### Pressure and the change in volume per atom of LiV4BiO12 (P-1)

We search for the pressure that brings the change in volume per atom of LiV4BiO12 (P-1) to −9.157 % within 0.300 %, using LAK in VASP. The available runs cover 2.5, 5, 7.5 and 10 GPa and no settings in between.

The search begins at 5 GPa, which gives −5.263 %. That lies above the target. One run cannot show which way to move, so the next run goes to 2.5 GPa and gives −2.792 %.

A linear estimate from the last two results points to roughly 8.9 GPa, so the next run goes to 10 GPa, the closest available setting, and returns −9.202 %. That result meets the tolerance, and the search ends after three runs.